Setting the density of Co3PtSi3Ge (Pm) through the choice of biaxial strain in the (001) plane

Calculations with MACE-MPA-0 in MACE 0.3.16 determine at which biaxial strain in the (001) plane the density of Co3PtSi3Ge (Pm) reaches 8.536 g/cm³ within 0.020 g/cm³. Computations were restricted to -1.2, 0, +1.2 and +2.4 %.

The calculation at 0 % comes first and gives 8.473 g/cm³. Because stretching a crystal usually lowers its density, a value that is too low calls for −1.2 %. This gives 8.572 g/cm³. Neither −1.2 % nor 0 %, which are neighbours among the available settings, gives a result within tolerance, although the target 8.536 g/cm³ lies between their results. Of the two, −1.2 % is closer, with 8.572 g/cm³. A linear estimate places the target at about −0.8 %.